**Searching crystals of space group Fm-3m for a chosen elastic constant C44**

This search goes through 12 crystals of space group Fm-3m to find one with an elastic constant C44 of 29.6 GPa, within 4.0 GPa. Candidates are calculated one by one with PET-OMat-S, using UPET. Before choosing, we collect what is already known. Earlier calculations provide the volume per atom for each candidate:

```
candidate	volume per atom (Å³)
Ba2FeTeO6	14.2
Fe3Sn	13.6
Li3Ga	16.0
Fe3Si	10.9
BaSrZr2O6	14.9
Li3As	14.3
La2FeCoO6	11.6
Fe3Ge	11.6
AlPd7	15.1
HfCoF6	16.6
BaSrMn2O6	12.3
Y2Sc6CN	20.6
```

To decide which candidate to try, we use what is known about crystals of space group Fm-3m. Earlier results show that those with a larger volume per atom mostly have a lower elastic constant C44.

1. We start with La2FeCoO6, which gives 85.3 GPa.
2. To lower the result, we choose a larger volume per atom. The candidate Li3Ga (16.0 Å³) gives 27.0 GPa.

The value is within the tolerance. This crystal is therefore the one sought, and the search ends after two runs.